The strain along [0001] under uniaxial stress at which the mean nearest-neighbour distance of SiC (R3m) reaches 1.8749 Å, within 0.0007 Å, is sought by calculations with Tersoff in LAMMPS. Only the settings -0.75, 0, +0.75 and +1.5 % are available for runs.

The initial calculation is performed at 0 % and yields 1.8711 Å. Because stretching a crystal usually moves its atoms apart, and the value so far is too low, the search was moved to +0.75 %. A value of 1.8731 Å was found.

A linear estimate from the last two runs places the target at about +1.43 %. The run is made at +1.5 %, the nearest available setting, and gives 1.8751 Å. The target of 1.8749 Å is thereby met within the tolerance. No further runs are needed.